For MoS2 (R3m), the minimum direct gap depends on the number of layers. This search finds the number of layers that gives a minimum direct gap of 1.795 eV, within 0.020 eV. The calculations are done with PBE+D2 in Quantum ESPRESSO. Structure relaxation was done in a separate step with PBE+D3(BJ). Calculations are restricted to the settings 1, 2, 3 and 5 layers.

Run one uses 2 layers. It yields 1.704 eV. The target is higher than this result. A second point is needed to find the direction. At 3 layers, the value is 1.620 eV. The direction was wrong. A run at 1 layer, on the opposite side, follows. The result is 1.786 eV. This meets the tolerance. The workflow ends the search.